The aim of this part of the work was to locate the pressure for which the linear thermal expansion coefficient at 300 K of GaSb (zinc blende) equals 3.2 ×10⁻⁶/K within a tolerance of 0.2 ×10⁻⁶/K. The calculations were carried out with PBEsol in VASP 6.6.1. Since runs are possible only at 0, 1, 2, 3 and 4 GPa, the answer is restricted to these values.

An initial calculation at 0 GPa yields 6.4 ×10⁻⁶/K.

With the first run at the edge of the range giving too high a value, the search could continue in one direction only, and the run at 2 GPa then gave 4.6 ×10⁻⁶/K.

Drawing a straight line through the last two points suggests that the target is reached at roughly 3.6 GPa. At the nearest available setting, 4 GPa, the calculation yields 3.3 ×10⁻⁶/K.

This is close enough to the target of 3.2 ×10⁻⁶/K to fall within the tolerance, which ended the search.